Using HSE06@PBE in GPAW 26.7.0, I searched for the strain along [010] under uniaxial stress at which AlGa5P4N2 (Cm) has a band gap of 1.04 eV, within 0.01 eV. The crystal structures had been relaxed with PBEsol before these calculations. As for the grid, it covers -3, -2, -1 and 0 % and nothing in between, since no other settings could be run.

The first run, at 0 %, gives 1.09 eV.

With the first run at the end of the range already too high, the search could only move one way. Running -1 % gave 1.03 eV. Close enough: the result is within tolerance, and two runs were needed in total.